## Finding the share of N replaced by As that gives BN (zinc blende) the wanted mean nearest-neighbour distance

In this exercise, the share of N replaced by As is varied until the mean nearest-neighbour distance of BN (zinc blende) lies within 0.0200 Å of 1.7530 Å. The mean nearest-neighbour distance is calculated with PBEsol+D3(BJ) in GPAW 26.7.0. Runs can only be set up at the following settings: 0, 25, 50, 75 and 100 %.

At 100 %, the first run gives 2.0522 Å. Since the starting setting was an extreme one and its result came out too high, the search can only move in one direction. Trying 75 % gives 1.8198 Å. Further along the same way, at 50 %, the result is 1.7599 Å. The target of 1.7530 Å is now met within the tolerance, and the search is complete.